### Searching crystals of four elements for a target minimum direct gap

Target: a minimum direct gap of 0.54 eV, within 0.08 eV. Candidates: 13 crystals of four elements. I calculate them one by one with r2SCAN+D3(BJ), in VASP.

The mean atomic mass is known in advance for all candidates:

```
candidate	structure	mean atomic mass (u)
WMoSe3S	P3m1	91
GaInTeSe	P-6m2	98
PtSnSe2S2	P2/m	89
Mg2In2Te2Se3	P-3m1	86
Bi2Sb2Te5Se	R3m	138
SnH9C3I	P2_1/m	21
TaNb2VO10	Pm	41
BiSbTe2Se	P2_1/m	133
PtSnSe3S	Pm	97
W2Te2SeS	P3m1	122
GaIn3Se3S	P3m1	85
TiSn2Se2S4	P3m1	63
W3MoSeS7	Pm	79
```

I rely on a trend seen in earlier results for crystals of four elements: a higher mean atomic mass usually means a smaller minimum direct gap.

1. GaIn3Se3S comes first. It gives 0.94 eV.
2. The result is above the target, so the next pick has a higher mean atomic mass. That is PtSnSe3S, with 97 u, and it gives 1.02 eV.
3. The result for PtSnSe3S moved away from the target, against the rule of thumb. So the mean atomic mass is not all that counts. I continue. Since the value is too high, I move to W2Te2SeS, whose mean atomic mass is higher at 122 u. The result is 1.18 eV.
4. The rule of thumb fails for W2Te2SeS: its result moved away from the target. The mean atomic mass alone is not enough. I continue. Since the result is above the target, we look for a higher mean atomic mass. Bi2Sb2Te5Se, at 138 u, gives 0.47 eV.

This is the crystal I was looking for.